Our goal is a transverse strain of 0.13 % for Ti (P6/mmm), within 0.03 %, and the setting we can change is the strain along [1-100] under uniaxial stress. We find it by running PBEsol calculations in Quantum ESPRESSO. To answer this, we work with a short list of settings: -1, -0.5, +0.5 and +1 %. No other settings can be used for the runs.

To start, we run the calculation at −1 %. It gives 0.27 %. The value so far is too high. We know that a crystal that is stretched in one direction usually shrinks across it, so the next setting should lie on the side this points to. We try −0.5 %, which gives 0.14 %. This is within the tolerance, so we stop. In total the search needed two runs.